# Target minimum direct gap for ZrSiC2 (P6_3mc) and the biaxial strain in the (0001) plane that gets there

Runs with PBEsol in VASP 6.6.1 are used to pin down the biaxial strain in the (0001) plane at which the minimum direct gap of ZrSiC2 (P6_3mc) equals 0.88 eV, to within 0.01 eV. The set-up allows 0, +1, +2 and +3 % only, so any answer has to come from one of these.

We begin at 0 %, which gives 0.84 eV. As the opening run used the end-most setting and the result was too low, the search can only go one way from here. +2 % gave 0.93 eV. Drawing a straight line through the last two points puts the target near +0.9 %. We run the nearest available setting, +1 %, and get 0.88 eV. That is near enough to 0.88 eV. Search finished after three runs.